**Locating the pressure at which GaSbTeS2 (Imm2) attains a prescribed lattice parameter c**

The question here is at which pressure the lattice parameter c of GaSbTeS2 (Imm2) reaches 8.685 Å, within 0.050 Å, and calculations with r2SCAN in VASP 6.6.1 are used to answer it. The search is confined to the settings 0, 1, 2, 3 and 4 GPa, since these are the only ones at which a run can be made.

The first run, at 2 GPa, gives 9.049 Å.

It is known that pressure usually shortens the lattice parameters. With the current value too high, this fixes the side on which the search must continue, and the run with 3 GPa returned 8.850 Å.

Drawing a straight line through the last two points, one expects the target near 3.8 GPa. The run at 4 GPa, the nearest setting to this, yields 8.692 Å.

With this value inside the tolerance, the search comes to an end.